What biaxial strain in the (11-20) plane puts the mean nearest-neighbour distance of ZrHfN2 (P-6m2) at 2.2871 Å? Within 0.0010 Å is good enough. We try settings one by one with PBE in VASP 6.6.1. The choices are -3, -1.5, 0, +1.5 and +3 %. Those are the only settings we can run.

Start with 0 %. It comes out at 2.2784 Å. Right now we are too low. Here is the physics: stretching a crystal usually moves its atoms apart. That points to +3 %. The result is 2.2874 Å. That is within the tolerance. We stop here. Interpolated between the runs, the setting for exactly 2.2871 Å is about +2.90 %.